## Target mean nearest-neighbour distance for Ni3Pb2S2 (R-3m): a scan over biaxial strain in the (0001) plane

This search looks for the biaxial strain in the (0001) plane that brings the mean nearest-neighbour distance of Ni3Pb2S2 (R-3m) to 2.3483 Å. A deviation of up to 0.0006 Å is accepted. All runs use r2SCAN in VASP 6.6.1. Only the settings -1.5, 0, +1.5 and +3 % were available for the runs.

A first calculation at +1.5 % returns 2.3526 Å. The result so far is too high. It is known that stretching a crystal usually moves its atoms apart. The next run therefore uses 0 %. It gives 2.3482 Å. The tolerance is met, and the search stops after two runs.